# Biaxial strain in the (0001) plane needed for a chosen density in TaN (WC type)

We looked for the biaxial strain in the (0001) plane at which the density of TaN (WC type) comes to 14.988 g/cm³, allowing a tolerance of 0.020 g/cm³. Each run used PBEsol in Quantum ESPRESSO. Calculations are available only at the following settings: 0, +0.5, +1 and +1.5 %.

Starting from +1.5 %, the first result is 14.867 g/cm³.

The value so far is too low. Since stretching a crystal usually lowers its density, the next setting to try is +1 %, which gives 14.989 g/cm³.

That is close enough to the target of 14.988 g/cm³, and the search ends.